### Finding the pressure that gives Sb (bcc) the wanted lattice parameter a

We want the pressure that brings the lattice parameter a of Sb (bcc) to 3.710 Å, allowing 0.003 Å either way. Calculations with r2SCAN+SOC in VASP settle this. The workflow supports runs at 0, 1, 2 and 4 GPa and at no other settings.

Our first run is at 0 GPa and gives 3.775 Å. So far the result is too high. We know that pressure usually shortens the lattice parameters, and that points the search toward 1 GPa. The run with 1 GPa gave 3.756 Å.

The linear estimate from the last two runs is about 3.4 GPa. The nearest setting we can use is 4 GPa, and it gives 3.708 Å. That is inside the tolerance for a target of 3.710 Å, so we stop after three runs.